**Search among crystals of space group R-3 for a wanted minimum direct gap**

Calculations with PBE in Quantum ESPRESSO were run one candidate at a time to find which of 11 crystals of space group R-3 had a minimum direct gap of 1.6 eV, within 0.1 eV.

The formation energy of each candidate was already known from earlier calculations and is listed below.

| candidate | formation energy (eV/atom) |
|---|---|
| Y6MoO12 | -3.27 |
| LuGaO3 | -2.68 |
| AlGaS3 | -0.77 |
| Ba2ScTaS6 | -1.71 |
| La2TiSnO6 | -2.78 |
| La3AlO6 | -3.21 |
| Ba2LaTaO6 | -3.08 |
| CaLa2SnO6 | -2.81 |
| SnPbB2O6 | -1.94 |
| ZnCdC2S6 | 0.02 |
| La2ZrPbO6 | -2.84 |

We used a trend seen in earlier results for crystals of space group R-3: a higher formation energy mostly went with a smaller minimum direct gap.

We started with CaLa2SnO6, which gave 4.2 eV. Because the last result was too high, AlGaS3, with a higher formation energy of -0.77 eV/atom, was calculated next and gave 1.5 eV. This was the crystal in question, found after two runs.